At what biaxial strain in the (001) plane does the volume per atom of C (diamond) come to 5.566 Å³ within 0.010 Å³? I determined this with PBE calculations in the unnamed plane-wave code. The available runs cover -1.5, -1, -0.5 and 0 % and nothing in between.

My first calculation is at 0 %. It gives 5.695 Å³. At this point the value was too high, and it is known that stretching a crystal usually gives it more volume. Following that, I tried -0.5 %, which gave 5.645 Å³. A straight line through the last two runs reaches the target at about -1.29 %. The nearest setting available is -1.5 %, which gives 5.545 Å³. The target lies between the results at -1.5 % and -0.5 %, so I run -1 %, between them. It gives 5.595 Å³. No available setting hits the target of 5.566 Å³ within the tolerance. It lies between the results of -1.5 % and -1 %, which are next to each other. Of these two, -1.5 % comes closest, giving 5.545 Å³. By a straight line between them, the target would be reached at about -1.29 %.